How to set the biaxial strain in the (110) plane so that Li2Fe2AsP (P4mm) reaches a chosen mean nearest-neighbour distance

The question is at which biaxial strain in the (110) plane the mean nearest-neighbour distance of Li2Fe2AsP (P4mm) reaches 2.3818 Å, within 0.0010 Å. I answered it with PBEsol calculations in VASP 6.6.1. Only the following settings are available for the runs: 0, +1, +2 and +3 %.

A first calculation at 0 % comes out at 2.3591 Å. The value so far is too low. Since stretching a crystal usually moves its atoms apart, the next setting to try is +1 %, and that gives 2.3724 Å. A linear estimate from the last two runs says about +1.7 %. So the next run is at +2 %, the nearest available, giving 2.3814 Å. That is within the tolerance, so the search stops here.

The table below lists every run from above in the order it was carried out.

```
strain (%)  mean nearest-neighbour distance (Å)
0                                        2.3591
1                                        2.3724
2                                        2.3814
```